At which strain along [110] under uniaxial stress does the maximum zone-centre phonon frequency without LO shift of BaTiO3 (cubic perovskite) reach 644.0 cm⁻¹, within 1.0 cm⁻¹? We answer this with rigid-ion Morse calculations in LAMMPS 22 Jul 2025. In this exercise, calculations are limited to -2.4, -1.6, -0.8 and 0 %.

We start at -2.4 % and get 672.3 cm⁻¹. Our first run sat at the end of the range of settings, and its value came out too high. Only settings on one side remain, so we try -0.8 % next, which gives 652.1 cm⁻¹. From a straight line through the last two points, the target should lie near -0.16 %. The closest setting we can use is 0 %, and there the result is 643.6 cm⁻¹. The result is within the tolerance, and the search is finished after three runs.